Calculations with WC in FLEUR are used to identify which of 10 crystals of three elements has a band gap of 1.19 eV, within 0.10 eV. The candidates are treated one at a time. All values refer to crystal structures that had been relaxed with PBEsol in an earlier step. The known mean atomic masses of the candidates are listed in the table below.

| candidate | structure | mean atomic mass (u) |
|---|---|---|
| Co3Ni2Ru | Pmmm | 65.9 |
| Co3NiSi8 | R-3m | 38.3 |
| LiRhO2 | R-3m | 35.5 |
| Al5InN6 | C2/m | 27.8 |
| ZrHfSi2 | Pmmn | 81.5 |
| InAg2Sn | P4/mmm | 112.3 |
| LiNbO3 | C2/m | 29.6 |
| CaY2Se4 | spinel | 76.3 |
| AlNiCu | P3m1 | 49.7 |
| MgZn2O3 | P3m1 | 33.8 |

For crystals of three elements, earlier results indicate that the band gap is mostly smaller where the mean atomic mass is higher. The choice of the next candidate follows this. The first crystal calculated is AlNiCu, with the result 0.00 eV. As the value falls short of the target, the next candidate is chosen with a lower mean atomic mass. This is Al5InN6 (27.8 u), which yields 3.32 eV. A straight line through the last two results puts the target at a mean atomic mass of about 41.9 u. Co3NiSi8 comes nearest among those left, at 38.3 u. It gives 0.00 eV. A straight line through the last two results puts the target at a mean atomic mass of about 34.5 u. Of those left, MgZn2O3 comes nearest (33.8 u), and it gives 1.20 eV. The result matches the target of 1.19 eV, so this is the crystal that was looked for.